Searching crystals that contain bromine for a target Debye temperature

The question here is which of 10 crystals that contain bromine has a Debye temperature of 143.1 K, within 3.0 K. The Debye temperature is calculated with PET-OMat-S+D3(BJ) in UPET, one candidate at a time.

The mean atomic mass of each candidate is already known and is listed below.

| candidate | mean atomic mass (u) |
|---|---|
| MgSn2I3Br3 (P-31m) | 98 |
| Cs2Ca2Br5Cl (I4/mmm) | 78 |
| Cs4ZrHfBr12 (R-3m) | 98 |
| Cs4Sn3PbBr12 (Im-3m) | 103 |
| Mg2AsBr (R3m) | 51 |
| Cs2BrCl (R-3m) | 95 |
| Cs2Ca2BrCl5 (I4/mmm) | 60 |
| MgSn2I3Br3 (P31m) | 98 |
| Cs4SnPb3Br12 (Im-3m) | 112 |
| Al2PBrCl2 (P2/m) | 39 |

Earlier results for crystals that contain bromine show that those with a higher mean atomic mass mostly have a lower Debye temperature. This guides the choice of the next candidate. For the first candidate, Cs2Ca2BrCl5, the Debye temperature comes out as 219.2 K. Since the result exceeds the target, the next choice is Cs4Sn3PbBr12, whose mean atomic mass of 103 u is higher. It yields 141.7 K. So this is the crystal that was looked for, and no further candidates need to be checked.